Calculations at the r2SCAN level in the unnamed code are used here to find at which strain along [100] under uniaxial stress the mean nearest-neighbour distance of Zr2Fe (I4/mcm) equals 2.6982 Å, within 0.0008 Å. We can run the calculations at 0, +0.5, +1 and +1.5 %, and at no other settings.

The first run, at +1 %, gives 2.6869 Å. As the value is below the target and the direction is not yet known, a run at +1.5 % follows. The result is 2.6812 Å. The linear estimate through the last two points is about +0.01 %. At 0 %, the nearest setting available, the result is 2.6980 Å. The search is complete after three runs, since the value meets the tolerance.

For reference, all runs carried out so far are collected here in the order they were made.

```
strain (%),mean nearest-neighbour distance (Å)
1,2.6869
1.5,2.6812
0,2.6980
```